Sought: the strain along [100] under uniaxial stress at which GeSnSb4Te8 (P2/m) has a uniaxial stress of 0.8 GPa, within 0.1 GPa. Calculations with rev-vdW-DF2 in VASP. Runs are possible only at -1.5, -0.75, +0.75 and +1.5 %.

Run 1 at -1.5 %: -0.8 GPa. The value so far is too low. Since more stretching needs more tensile stress, the next setting is -0.75 %, which gives -0.4 GPa. By a straight line through the last two runs, the target lies at about +1.50 %. Run at +1.5 %, the nearest available: 0.8 GPa. That matches 0.8 GPa within tolerance, and the search stops here, after three runs.